Target: elastic constant C13 equal to 45.86 GPa within 3.00 GPa, among 10 crystals of three elements. Method PBE, code VASP 6.6.1, one candidate per run.

For reference, here is the volume per atom of every candidate, taken from earlier calculations:

| candidate | volume per atom (Å³) |
|---|---|
| GaInS3 (R32) | 20.78 |
| Sc2InN3 (P-3m1) | 12.03 |
| BaBe3O4 (P-62c) | 11.10 |
| NaAgSe (I4/mmm) | 32.50 |
| SiGeSn2 (P3m1) | 28.86 |
| ZrVSi2 (R-3m) | 16.78 |
| ZrHfC2 (P4/mmm) | 12.80 |
| GaInS2 (P4/mmm) | 20.88 |
| BaNa2S2 (P-3m1) | 27.39 |
| ZrCdO3 (R32) | 13.74 |

Earlier results for crystals of three elements show that those with a larger volume per atom mostly have a lower elastic constant C13. That guides the choice here.

First candidate: Sc2InN3, with an elastic constant C13 of 89.52 GPa. That is above target. Next is GaInS3, with a larger volume per atom of 20.78 Å³. Result: 45.64 GPa. This crystal meets the target within the tolerance. Total: two runs.